This experiment determines, with PBEsol in the unnamed plane-wave code, the share of P replaced by As at which Al3Ga2InP6 (Cm) has a lattice parameter a within 0.009 Å of 6.965 Å. Calculations can be carried out at the following settings only: 0, 33.3, 66.7, 83.3 and 100 %.

Run 1, at 83.3 %, gives 6.986 Å. The result lies above the target. A single run cannot indicate the direction of change, so a second is made at 33.3 %, returning 6.853 Å. The target therefore lies between the results at 33.3 % and 83.3 %, so the next run is at 66.7 %, between the two. It gives 6.940 Å. At this point the search stops without success. The results for the adjacent settings 66.7 % and 83.3 % lie on either side of the target of 6.965 Å, but neither is within the tolerance. Setting 83.3 % is the closer, with 6.986 Å. Drawing a straight line between the two results gives about 76 % for the target.

All calculations performed are summarised in the following table, in chronological order.

| share replaced (%) | a (Å) |
|---|---|
| 83.3 | 6.986 |
| 33.3 | 6.853 |
| 66.7 | 6.940 |